### Which of the crystals of four elements has the wanted effective hole mass

Among 10 crystals of four elements, we looked for one with an effective hole mass of 0.234 mₑ, within 0.020 mₑ. The effective hole mass was calculated with RPBE in GPAW, candidate by candidate. Earlier work had computed the minimum direct gap for all candidates. The values follow.

```
candidate           minimum direct gap (eV)
Al2InSbP2 (I-4m2)                     0.900
Zn3TeSeS (P3m1)                       0.412
Al2InSbAs2 (I-4m2)                    0.515
LuYGaN3 (Imm2)                        1.290
MgSnTeSe (P3m1)                       0.727
MgPbTeSe (P3m1)                       2.014
LaScAl2O6 (Fm-3m)                     1.736
Al3GaSb2As2 (Fmm2)                    0.536
LaLuAl2O6 (Fm-3m)                     3.312
AlGa2As2P (Imm2)                      0.969
```

Earlier results for crystals of four elements showed a pattern. Those with a larger minimum direct gap mostly had a larger effective hole mass. This guided the choice.

A first calculation on MgSnTeSe gave an effective hole mass of 0.348 mₑ. The result was above the target. We chose Zn3TeSeS, whose minimum direct gap was smaller at 0.412 eV. It gave 0.232 mₑ. This was the crystal we were looking for. The search stopped.